Which biaxial strain in the (010) plane brings the density of AlGa3O6 (Cm) to 5.399 g/cm³, within 0.008 g/cm³? The answer is sought with MACE-MPA-0+D3(BJ) in MACE 0.3.16. Calculations are available only at the following settings: -1.5, -1, -0.5 and 0 %.

We start at -0.5 % and obtain 5.374 g/cm³. The value so far is too low. Since stretching a crystal usually lowers its density, the next run moves to -1.5 %, which gives 5.452 g/cm³. From the last two runs, a linear estimate gives about -0.82 %. The closest available setting, -1 %, yields 5.413 g/cm³. The search ends without a match. Settings -1 % and -0.5 % are neighbours, and their results enclose the target of 5.399 g/cm³, yet both miss the tolerance. Closest is -1 % at 5.413 g/cm³. Linear interpolation places the target near -0.82 %.